### Finding the biaxial strain in the (110) plane that gives NaLaSn2O6 (I-42m) a chosen volume per atom

In this part I wanted to find out at which biaxial strain in the (110) plane the volume per atom of NaLaSn2O6 (I-42m) reaches 13.03 Å³, within 0.03 Å³. To answer this I ran calculations with PBEsol in VASP 6.6.1. Runs were possible only at -2, -1, 0, +1 and +2 %, so I had to choose from these values.

The first calculation was at −2 %, and the result was 12.56 Å³. The value so far was too low. Since stretching a crystal usually gives it more volume, I moved to 0 %, which gave 12.88 Å³. I drew a straight line through my last two results, which crosses the target near +0.9 %. The nearest setting available was +1 %, giving 13.04 Å³. That is close enough to the target of 13.03 Å³, and the search ended after three runs.